# A search over the pressure for a chosen elastic constant C12 of Mg3Sb2 (P-3m1)

At which pressure does the elastic constant C12 of Mg3Sb2 (P-3m1) reach 52.19 GPa, within 0.60 GPa? We answer this with a series of PBEsol calculations in VASP. Only the settings 0, 1, 2 and 3 GPa were available for the calculations, and any answer must be drawn from them.

We begin at 0 GPa, which yields 40.08 GPa.

With the first run at a limit of the range and its value too low, the search could move in one direction only. It turned next to 2 GPa, and the result was 47.67 GPa.

Drawing a straight line through the last two results places the target near 3.2 GPa. The run at 3 GPa, the nearest possible setting, gives 51.94 GPa.

The result falls within the tolerance, which ends the search after three runs.